This search varies the biaxial strain in the (0001) plane for CaSnPbCl6 (P312) until its in-plane stress comes within 0.1 GPa of −0.7 GPa. Each run uses PBEsol in GPAW. Runs are possible only at -2.4, -1.2, +1.2 and +2.4 %.

The first run, at +1.2 %, gives 0.4 GPa.

Because more stretching needs more tensile stress, a value that is too high calls for a step toward −2.4 %. That run yields −0.7 GPa.

The run at −2.4 % gives −0.7 GPa, close enough to −0.7 GPa. That ends the search after two runs.